### Selecting from crystals of four elements by minimum direct gap

Calculations with PBE in GPAW are run on 11 crystals of four elements in turn. The aim is a minimum direct gap of 3.78 eV. The tolerance is 0.06 eV. The structures used here come from a prior relaxation with PBEsol. The search uses the known mean atomic mass of each candidate, given below.

\begin{tabular}{lrr}
\hline
candidate & structure & mean atomic mass (u) \\
\hline
BaSnP2O8 & P-3m1 & 37.16 \\
MgZnHg2S4 & Pmm2 & 77.39 \\
GeSnPb2S6 & Amm2 & 79.81 \\
Ba2SrTi3O9 & Amm2 & 43.32 \\
Sc2AlBiO6 & Cm & 42.19 \\
Al3Ga2Sb2As3 & Cm & 68.87 \\
LaScGaN3 & I4mm & 49.27 \\
TaAlGe2O6 & Fm-3m & 44.92 \\
In2SiSnO7 & Cm & 44.40 \\
AlAgAs2P2 & C2 & 57.77 \\
AlGa2As2P & P3m1 & 57.87 \\
\hline
\end{tabular}

Earlier results for crystals of four elements show that those with a higher mean atomic mass mostly have a smaller minimum direct gap. This guides the choice of candidates.

The first candidate is Al3Ga2Sb2As3. Its minimum direct gap comes out as 1.00 eV.

The target is higher than this result. The next choice is BaSnP2O8, whose mean atomic mass is lower, at 37.16 u. It gives 3.76 eV.

Its result matches the target of 3.78 eV within the tolerance. This crystal is the one sought.